What strain along [001] under uniaxial stress puts the volume per atom of Cu3Ag3Sn2 (Pm) at 16.20 Å³? Within 0.01 Å³ is good enough. We try settings one by one with PBEsol in VASP. The choices are -1.6, -0.8, 0, +0.8 and +1.6 %. Those are the only settings we can run.

Let's begin at 0 %. We get 16.13 Å³. Our value is too low. Because stretching a crystal usually gives it more volume, the next step is +1.6 %. It gives 16.20 Å³. That is close enough to 16.20 Å³. The search is done after two runs.